Among 9 crystals that contain hafnium, we looked for one with an elastic constant C11 of 341.1 GPa, within 10.0 GPa. The elastic constant C11 was calculated with MACE-MPA-0 in MACE, candidate by candidate.

Earlier work had computed the volume per atom for all candidates. The values follow.

| candidate | structure | volume per atom (Å³) |
|---|---|---|
| Hf3Co3Si2Ge | P-6 | 14.787 |
| Hf2BC | R-3m | 13.392 |
| HfTa2NbN4 | P3m1 | 10.947 |
| ZrHfCN | P4/mmm | 12.241 |
| Hf3TiN4 | Pm-3m | 11.239 |
| HfB2 | P6/mmm | 9.985 |
| Sr2HfSnO6 | P4/m | 13.817 |
| Hf5Al2C3 | R-3m | 15.804 |
| Hf3NbO8 | P4/mmm | 10.821 |

We relied on a trend seen in crystals that contain hafnium. Where the volume per atom was larger, the elastic constant C11 was mostly lower. The next candidate was picked on that basis.

1. We started with Hf3TiN4. It gave 512.1 GPa.
2. Above the target. A crystal with a larger volume per atom was needed. We took Hf2BC (13.392 Å³), which gave 354.9 GPa.
3. Fitting a straight line to the last two results gave a volume per atom of about 13.581 Å³. The next run was on Sr2HfSnO6, with 13.817 Å³. The value was 240.3 GPa.

The target window for volume per atom was set at 13.392 Å³ to 13.817 Å³. It followed from the earlier results and the rule that guided the search. No candidate left untried had a volume per atom inside it. The nearest value was Hf2BC's, 354.9 GPa. The search ended there.